Looking among 12 crystals that contain indium for a minimum direct gap of 2.137 eV within 0.060 eV. Minimum direct gap is calculated for one candidate at a time, with TPSS in VASP. Relaxation of the structures was done earlier, with PBEsol. Known mean atomic mass of the candidates:

```
candidate   structure  mean atomic mass (u)
ScZnInO4          R3m                 41.31
InAlSb2         F-43m                 96.33
AlGa3In2N6       P31m                 45.82
AlIn2N3         P-3m1                 49.77
YInN2            C2/m                 57.94
Sc2InN3         P-3m1                 41.13
Sc4GaInN6          Cm                 37.37
Ga3In2As4P      I-4m2                 76.95
AlGa2In3P6       P3m1                 58.06
Ga4In3P7          R3m                 60.01
AlInO3           C2/m                 37.96
Al3Ga2InP6         Pm                 43.42
```

Earlier results for crystals that contain indium show that those with a higher mean atomic mass mostly have a smaller minimum direct gap. This guides the choice.

1. Start with AlInO3. Its minimum direct gap is 2.248 eV.
2. This is too high, so a crystal with a higher mean atomic mass is taken next: Sc2InN3, whose mean atomic mass is 41.13 u. It gives 2.173 eV.

This crystal lies within tolerance of the target, and the search is complete.